## Adjustment of biaxial strain in the (100) plane for a prescribed density of HfTiNb2Si4 (Pm)

Calculations with PBEsol in VASP were used to determine the biaxial strain in the (100) plane at which the density of HfTiNb2Si4 (Pm) reaches 7.216 g/cm³, within 0.020 g/cm³. No settings other than -1.5, -0.75, 0, +0.75 and +1.5 % were considered in the calculations.

The value obtained in the first run, at -0.75 %, is 7.176 g/cm³.

The next run used -1.5 %, which gave 7.251 g/cm³. This setting was chosen on the side indicated by physics, since stretching a crystal usually lowers its density and the preceding value was too low. No setting met the tolerance. The target 7.216 g/cm³ lies between the results for the neighbouring settings -1.5 % and -0.75 %, but neither result falls within the tolerance. The closest result, 7.251 g/cm³, was obtained with -1.5 %. A linear interpolation between the two results reaches the target at about -1.15 %.